# Screening crystals that contain zinc by elastic constant C11

One at a time, 11 crystals that contain zinc are calculated with SevenNet-0 in SevenNet until one reaches an elastic constant C11 of 186.56 GPa, within 10.00 GPa. Earlier calculations provide these formation energies for the candidates:

| candidate | structure | formation energy (eV/atom) |
|---|---|---|
| CaZn2O3 | P3m1 | −1.86 |
| ZnIn2O4 | spinel | −1.55 |
| Li2ZnSnS4 | I-4 | −0.91 |
| MgZnCd2O4 | R3m | −1.50 |
| ZnGa2O4 | spinel | −1.81 |
| ZnAg2SiS4 | I-42m | −0.47 |
| HfZn2SiO6 | R3 | −2.36 |
| ZnCuO2 | P-4m2 | −0.92 |
| TiZnO3 | R-3c | −2.36 |
| ZnAl2O4 | spinel | −2.66 |
| MgZnGe2O6 | R3 | −1.88 |

In earlier results for crystals that contain zinc, those with a higher formation energy mostly have a lower elastic constant C11. The choice of candidate follows this trend.

The first candidate is MgZnGe2O6, with an elastic constant C11 of 316.73 GPa.

Since the result lies above the target, ZnCuO2 comes next, with a higher formation energy of −0.92 eV/atom. Its value is 178.83 GPa.

With this result, the crystal sought is found after two runs.